## Finding the biaxial strain in the (001) plane at which TiAl (P4/mmm) reaches a given basal-plane Drude plasma energy

Using PBEsol in VASP, we search for the biaxial strain in the (001) plane at which the basal-plane Drude plasma energy of TiAl (P4/mmm) lies within 0.020 eV of 5.002 eV. We are restricted to the settings -1.5, 0, +1.5 and +3 %, and no other runs can be performed.

A first calculation at +3 % yields 4.944 eV.

The first run sat at the very edge of the available settings, and its value came out too low. That leaves only one direction in which to move, so the next run uses +1.5 %. The result is 5.003 eV.

The result lies within the tolerance, and the search for 5.002 eV is complete after two runs.

Interpolation between the calculated points puts the setting for exactly 5.002 eV at roughly +1.53 %.